Calculations with PBE in VASP 6.6.1, carried out for one candidate at a time, are used to find which of 14 crystals that contain vanadium has a volume per atom of 10.9 Å³ within 0.4 Å³.

The mean atomic mass of each candidate is already known and is listed below.

| candidate | structure | mean atomic mass (u) |
|---|---|---|
| TaVSi4 | P2 | 57.4 |
| Ti2TaVO8 | Immm | 38.0 |
| VWSe4 | Cmmm | 91.8 |
| VMoSi4 | Cmmm | 43.2 |
| V3Al3BiSb2 | C2 | 76.3 |
| VInC2 | P3m1 | 47.4 |
| V4Co7Ge6 | Im-3m | 61.9 |
| VN | P4/nmm | 32.5 |
| TaV4Al3 | I4/mcm | 58.2 |
| Li2NbV3O8 | R-3m | 27.7 |
| NbVAg2O6 | R3 | 45.6 |
| Nb2VFe9 | P6_3mc | 61.6 |
| NbVS4 | Cmmm | 45.3 |
| Ti2NbVSe8 | Pmmm | 72.6 |

For crystals that contain vanadium, previous results show a larger volume per atom in most cases where the mean atomic mass is higher. This relation directs the search.

Calculated first, Nb2VFe9 has a volume per atom of 12.5 Å³. This is too high, so a crystal with a lower mean atomic mass is taken next: TaVSi4, whose mean atomic mass is 57.4 u. It gives 13.8 Å³. Contrary to the guide, the result for TaVSi4 lies further from the target. The mean atomic mass alone does not decide the outcome, so the search proceeds. Since the result is too high, NbVS4 is chosen next for its lower mean atomic mass (45.3 u). Its calculation yields 19.1 Å³. The result for NbVS4 moved away from the target, contrary to the rule of thumb, so the mean atomic mass does not determine the outcome alone. The search continues. A result above the target calls for a crystal with a lower mean atomic mass. The next candidate, VN (32.5 u), gives 8.8 Å³. A straight line through the last two results places the target at a mean atomic mass of about 35.1 u. Of the remaining candidates, Ti2TaVO8 comes closest (38.0 u) and gives 10.9 Å³. This crystal is therefore the one sought, and the search ends.